# Screening crystals that contain nickel for a specified minimum optical phonon frequency

Among 12 crystals that contain nickel, a crystal is sought with a minimum optical phonon frequency of 112 cm⁻¹, within a tolerance of 4 cm⁻¹. The minimum optical phonon frequency of each candidate is calculated in turn with PBEsol, using VASP 6.6.1. For each candidate, the bulk modulus has been determined in earlier calculations. These values are collected below.

| candidate | structure | bulk modulus (GPa) |
|---|---|---|
| CoNiCu | I4mm | 204.74 |
| In4NiCu | P4/mmm | 82.82 |
| Al3NiCu2 | P-3m1 | 144.15 |
| AlNi2W | Heusler | 231.10 |
| Sr2NiCuAs2 | P-6m2 | 70.20 |
| NiRuGe2 | P4/mmm | 193.35 |
| NiCu2Ru | I4/mmm | 211.73 |
| Ti2NiPtGe2 | R3m | 163.20 |
| Al3Ni2Rh | P4/mmm | 184.74 |
| MgNi2Ge | Heusler | 143.95 |
| NiPd | P4/nmm | 210.13 |
| NiAsS | P2_13 | 129.83 |

The choice is guided by a trend in earlier results for crystals that contain nickel: those with a higher bulk modulus mostly show a higher minimum optical phonon frequency.

The search begins with AlNi2W, whose minimum optical phonon frequency is calculated to be 153 cm⁻¹.

Since the value exceeds the target, the next candidate should have a lower bulk modulus. The choice falls on Ti2NiPtGe2 (163.20 GPa), which gives 109 cm⁻¹.

This crystal thus satisfies the criterion, and the search ends here.